# Searching crystals that contain nitrogen for a target minimum direct gap

We searched 14 crystals that contain nitrogen for one with a minimum direct gap of 0.892 eV, within 0.100 eV. Each candidate was calculated in turn with rev-vdW-DF2 in Quantum ESPRESSO. All structures were first relaxed with PBEsol. The table lists the mean atomic mass of each candidate, which was already known.

| candidate | structure | mean atomic mass (u) |
|---|---|---|
| Sn3N4 | Fd-3m | 58.9 |
| Zr3N4 | Fd-3m | 47.1 |
| Ge3N4 | Fd-3m | 39.1 |
| YAlN2 | R3m | 36.0 |
| Hf3N4 | Fd-3m | 84.5 |
| InAlN2 | R3m | 42.5 |
| CdCN2 | R-3m | 38.1 |
| ScAlN2 | R3m | 25.0 |
| CdN2 | I4/mmm | 46.8 |
| GaAlN2 | R3m | 31.2 |
| AlBN2 | R3m | 16.5 |
| HfSn5N8 | F-43m | 63.1 |
| ScInN2 | P4/mmm | 46.9 |
| GeSn5N8 | F-43m | 55.6 |

Among crystals that contain nitrogen, a higher mean atomic mass mostly goes with a smaller minimum direct gap, according to earlier results. This trend guided the search.

We began with YAlN2, which gives 2.530 eV.

The value is too high. The next candidate, Sn3N4, has a higher mean atomic mass of 58.9 u and gives 0.449 eV.

A straight line through the last two results points to a mean atomic mass near 54.0 u. The nearest candidate left is GeSn5N8 (55.6 u), and it gives 0.356 eV.

GeSn5N8 does not follow the rule of thumb, since its result lies further from the target. The mean atomic mass is not the only factor. To raise the result, we chose Zr3N4, whose mean atomic mass is lower (47.1 u). This gives 0.727 eV.

The linear estimate for the mean atomic mass is 43.3 u. Among those left, InAlN2 is closest, at 42.5 u. Its value is 0.809 eV.

Its value matches 0.892 eV within the tolerance, so this crystal is the one we looked for.